Finding a crystal with a set minimum direct gap among crystals that contain lithium

For 11 crystals that contain lithium, r2SCAN+D3(BJ) calculations in VASP 6.6.1 determine the minimum direct gap one crystal at a time until one matches 2.64 eV within 0.20 eV. We already know the mean atomic mass of every candidate, as the following table shows.

```
candidate     structure  mean atomic mass (u)
LiCl             I4/mmm                 21.20
Li2O              Pn-3m                  9.96
LiNbSe2O7          Cmcm                 33.62
LiAuCl2            R-3m                 68.70
LiBiSCl2           Cmcm                 63.78
LiH3CO3          Pna2_1                  8.75
LiAgCl2            R-3m                 46.43
LiC2N3             Cmcm                 12.16
LiZnP      half-Heusler                 34.43
LiSbTe2            R-3m                 95.97
LiC                Immm                  9.48
```

Among crystals that contain lithium, a higher mean atomic mass mostly goes with a smaller minimum direct gap, according to earlier results. The search uses this to pick candidates.

We start with LiC2N3, whose minimum direct gap comes out as 4.48 eV.

The result exceeds the target. We pick LiAgCl2, with a higher mean atomic mass of 46.43 u, and obtain 3.64 eV.

A linear estimate from the last two results places the target near a mean atomic mass of 87.23 u. The closest remaining candidate is LiSbTe2, at 95.97 u, which yields 0.99 eV.

The last two results, joined by a straight line, point to a mean atomic mass of about 65.12 u. Of the candidates left, LiBiSCl2 lies closest with 63.78 u. It gives 2.82 eV.

With this result inside the tolerance, the search is complete.